We seek a crystal among 13 films with (010) faces with an ionisation energy of 4.72 eV, within 0.10 eV. The ionisation energy is computed for one candidate at a time. The calculations use PBEsol in GPAW.

The mean nearest-neighbour distance of every candidate is known from earlier calculations. It is shown below.

```
candidate,crystal structure,film,mean nearest-neighbour distance (Å)
AlIn2P3(010),Imm2,12.2 Å,2.42
GeSnTeSe(010),R3m,4.2 Å,2.66
SiGeO4(010),Cmmm,12.3 Å,1.80
Sn2Pb3S5(010),C2/m,11.7 Å,2.64
In3SbAsP(010),Imm2,6.5 Å,2.62
Au2S3(010),Fdd2,10.6 Å,2.33
HfSnO4(010),P2_1/c,9.6 Å,2.01
GeSe2(010),Fdd2,15.7 Å,2.38
Ga2S3(010),Cc,12.8 Å,2.26
Ga2SeS2(010),Cc,6.6 Å,2.29
Al4SbAs2P(010),Cm,10.2 Å,2.43
YTaO4(010),P2/c,16.3 Å,1.96
Bi4PClO4(010),C2/m,7.7 Å,2.27
```

Earlier results for films with (010) faces show a pattern. Those with a larger mean nearest-neighbour distance mostly have a lower ionisation energy. This guides the choice.

The first calculation is for HfSnO4(010). It yields 7.88 eV. The result lies above the target. So we move to a larger mean nearest-neighbour distance. GeSnTeSe(010), with 2.66 Å, gives 4.71 eV. This crystal meets the target of 4.72 eV. The search stops here.